## A search among crystals of space group Pmm2 that contain antimony for a target longitudinal speed of sound

This section searches 10 crystals of space group Pmm2 that contain antimony for one whose longitudinal speed of sound equals 4.046 km/s, allowing a deviation of 0.070 km/s. Each candidate is calculated separately in UPET 0.3.1 with PET-MAD-S 1.6.

Previous calculations have established the mean nearest-neighbour distance of each candidate. The table below presents these values.

| candidate | mean nearest-neighbour distance (Å) |
|---|---|
| GaBSbAs | 2.28 |
| In4SbAsP2 | 2.62 |
| AlInSbP | 2.53 |
| B4SbAsP2 | 2.03 |
| Al5GaSb5As | 2.61 |
| AlBSbAs | 2.28 |
| Al4BiSb3 | 2.69 |
| Al3GaBiSb3 | 2.68 |
| Al4SbAsP2 | 2.44 |
| Ga4SbAsP2 | 2.43 |

The choice of candidates draws on earlier results for crystals of space group Pmm2 that contain antimony, which indicate that a larger mean nearest-neighbour distance mostly goes together with a lower longitudinal speed of sound.

The first candidate is GaBSbAs, with a longitudinal speed of sound of 5.166 km/s. This value is too high, so a crystal with a larger mean nearest-neighbour distance is considered next: Al4SbAsP2, whose mean nearest-neighbour distance is 2.44 Å. It gives 6.018 km/s. This departs from the rule of thumb: the result for Al4SbAsP2 lies further from the target, so factors other than the mean nearest-neighbour distance must also play a part. Since the result exceeds the target, the next candidate is chosen with a larger mean nearest-neighbour distance. This is Al3GaBiSb3, with a mean nearest-neighbour distance of 2.68 Å, and its calculation yields 4.092 km/s. With this result, the crystal sought has been found, the target of 4.046 km/s having been met after three runs.